**Matching a target band gap within a set of crystals that contain magnesium**

We want to find, among 12 crystals that contain magnesium, one whose band gap is 2.540 eV to within 0.200 eV. Each candidate is calculated in turn with LAK in VASP.

From previous calculations we already know the formation energy of each candidate. These values are listed here.

| candidate | structure | formation energy (eV/atom) |
|---|---|---|
| Mg4TeS3 | Cm | -1.4611 |
| MgBe2P2 | P-3m1 | -0.5088 |
| Mg2TiGeO6 | R3 | -2.8308 |
| Mg3PbS4 | Pm-3m | -1.2105 |
| La3MgO | Pm-3m | -1.3563 |
| Mg5Te3Se2 | I-4m2 | -1.1283 |
| Mg3ZnSi2Ge2O12 | P1 | -2.6085 |
| Mg5SeS4 | I-4m2 | -1.6400 |
| Mg2P2O7 | C2/m | -2.8500 |
| Mg2Cd2TeSe3 | Cm | -1.0286 |
| Mg5Au | R32 | -0.1779 |
| MgZnSe2 | P3m1 | -1.1548 |

For crystals that contain magnesium, earlier results suggest that the formation energy and the band gap mostly move in opposite directions, so those with a higher formation energy tend to have a smaller band gap. This guides the choice.

1. The search begins with Mg2Cd2TeSe3, at 1.637 eV.
2. Below target. The next choice is Mg4TeS3, with a lower formation energy of -1.4611 eV/atom. Its result is 2.664 eV.

This is the crystal we were looking for, so the search ends here, after two runs.